The question addressed is which of 12 crystals that contain scandium has a mean nearest-neighbour distance of 1.92 Å, within 0.02 Å. The mean nearest-neighbour distance is calculated one candidate at a time with SevenNet-l3i5+D3(BJ) in SevenNet. The following table gives the mean atomic mass, already known, for each candidate.

| candidate | structure | mean atomic mass (u) |
|---|---|---|
| Sr2ScTaO6 | P4/mmm | 49.7 |
| ScIn3N4 | P3m1 | 55.7 |
| ScTaO4 | C2/c | 48.3 |
| ScAl2GaN4 | P4mm | 28.1 |
| ScInN2 | P4/mmm | 46.9 |
| LuScO3 | P3m1 | 53.6 |
| Sc3AlInN5 | Cm | 34.7 |
| ScPdP | half-Heusler | 60.8 |
| ScInO3 | Cm | 41.6 |
| La2ScAlS6 | P4/mmm | 54.2 |
| LaScAl2O6 | P-3m1 | 33.4 |
| ScAlO3 | R-3 | 24.0 |

The selection is guided by a trend seen in earlier results for crystals that contain scandium: where the mean atomic mass is higher, the mean nearest-neighbour distance is mostly larger as well.

A first calculation was made for ScTaO4, giving 1.95 Å.

Since the result was too high, ScInN2 was chosen next for its lower mean atomic mass of 46.9 u. A value of 2.28 Å was obtained.

With ScInN2, the result moved in the wrong direction, contrary to the rule of thumb. The mean atomic mass alone is evidently not decisive, and the search was carried on. Since the result was too high, ScAl2GaN4 was chosen next for its lower mean atomic mass of 28.1 u. A value of 2.00 Å was obtained.

The last result lies above the target, which points to a crystal with a lower mean atomic mass. ScAlO3, at 24.0 u, produces 1.92 Å.

This is the crystal that was looked for, and no further candidates are examined. In total, four runs were required.